The aim is to find the thickness of a film with (110) faces at which Si2N2O (Cmc2_1) has a band gap of 3.38 eV, within 0.02 eV. The runs were made with PBE+D4 in VASP. Structural relaxation had been done earlier, with PBEsol. The choice is limited to 4.7, 9.4, 14.1 and 18.8 Å, since these are the only settings at which runs can be made.

A first run is made at 9.4 Å. It gives 3.64 eV.

With the result too high and only one point so far, a second run at 18.8 Å is needed. It yields 3.76 eV.

That step was in the wrong direction. The next run is at 4.7 Å, on the opposite side, and yields 3.38 eV.

The target, 3.38 eV, is reached within the tolerance, so the search ends.